Target: a density of 4.88 g/cm³ (tolerance 0.30 g/cm³) among 14 crystals of space group P4mm. I run SevenNet-0 in SevenNet 0.13.0 on one candidate after another. Known mean atomic mass of each candidate:

```
candidate  mean atomic mass (u)
HfTi3CN3                     47
CoNiPtRu                    103
InCuO2                       53
Fe4SbP                       63
TiVCr2C2                     38
TiCr2MoC2                    45
Al3CoNiPt                    66
SrTiO3                       37
MnFeCo2                      57
ZrHfIr6B                    159
NiPtSiGe                     89
HfTiPb2O6                    74
BaZrS2F2                     55
BaTiO3                       47
```

I go by a trend from earlier results for crystals of space group P4mm: the ones with a higher mean atomic mass mostly also have a higher density.

I start with InCuO2: 6.32 g/cm³.

Since the value is too high, I pick SrTiO3, whose mean atomic mass is lower at 37 u. Result: 4.93 g/cm³.

Done. SrTiO3 reaches 4.93 g/cm³, close enough to 4.88 g/cm³, after two runs.